# Tuning the in-plane stress of Hf2Cu (I4/mmm) by biaxial strain in the (001) plane

We seek the biaxial strain in the (001) plane that brings the in-plane stress of Hf2Cu (I4/mmm) to 2.52 GPa, within 0.30 GPa, using PBEsol calculations in VASP. The admissible settings are -1.6, -0.8, +0.8 and +1.6 %, and no others.

Run 1 (−0.8 %): −1.43 GPa.

Result so far: too low. Known relation: more stretching needs more tensile stress. Next setting accordingly: +1.6 %. Value: 2.56 GPa. This is close enough to the target, and the search ends here after two runs.